Search among crystals that contain aluminium for a target effective hole mass

Goal: find among 12 crystals that contain aluminium a crystal whose effective hole mass is 0.8 mₑ, within 0.1 mₑ. Each candidate was calculated separately with PBE in ABINIT 10.8.3.

The band gap of each candidate was already known from earlier calculations and is listed below.

```
candidate	structure	band gap (eV)
LuAlGa2O6	R3	3.373
AlSb	zinc blende	1.233
AlGa5N6	P31m	2.121
AlGa5As6	C222	0.342
AlGaInP3	Imm2	1.342
YSc2AlN4	Cm	0.463
MgAl2C2	P-3m1	1.715
Sc2AlN3	P-3m1	0.426
Al7InAs3P5	Cm	1.480
AlGa4P5	Cm	1.664
Al3SbAs2	P3m1	0.576
Al2GaN3	P6_3mc	3.048
```

The choice followed earlier results for crystals that contain aluminium, in which a larger band gap was mostly accompanied by a larger effective hole mass.

1. We started with YSc2AlN4, which gave 0.5 mₑ.
2. The value was below the target. We moved to a larger band gap and took AlSb (1.233 eV), which gave 0.2 mₑ.
3. For AlSb, the value moved away from the target, which showed that the band gap was not the only factor. We carried on with the search. Since the result was too low, we chose AlGa5N6, with a larger band gap (2.121 eV). Its result was 0.5 mₑ.
4. Following a straight line through the last two points, we aimed for a band gap of about 3.009 eV. The nearest remaining crystal, Al2GaN3 at 3.048 eV, gave 0.8 mₑ.

The result was within the tolerance, and the search ended with this crystal.